We ask at which biaxial strain in the (010) plane the mean nearest-neighbour distance of Ni3IrSi4 (Pm) reaches 2.337 Å, within 0.001 Å, and answer with SevenNet-0 calculations in SevenNet. We restrict the search to -1.5, -0.75, 0, +0.75 and +1.5 %, since these are the only settings at which a run is possible.

We begin at 0 %, which gives 2.333 Å. The last value is too low, and stretching a crystal usually moves its atoms apart. So we step to +1.5 %, where the calculation returns 2.342 Å. We fit a straight line to the last two runs and read off about +0.67 %. The run at +0.75 %, nearest to that, gives 2.337 Å. This is within the tolerance, so the search stops here.